**Finding the strain along [1-100] under uniaxial stress that gives NaCoO2 (R-3m) a chosen transverse strain**

Let us ask at what strain along [1-100] under uniaxial stress the transverse strain of NaCoO2 (R-3m) equals -0.13 %, allowing a tolerance of 0.02 %. The answer comes from calculations with WC, made in SIESTA. For this question the available settings are -1, -0.5, +0.5 and +1 %, and the answer must be drawn from among them.

The search starts at -0.5 %, where the calculation gives 0.12 %. The value so far is too high. Since a crystal that is stretched in one direction usually shrinks across it, the next setting lies on the side that corrects this, and it is +0.5 %. It gives -0.12 %. With this result inside the tolerance, the search is complete. It took two runs.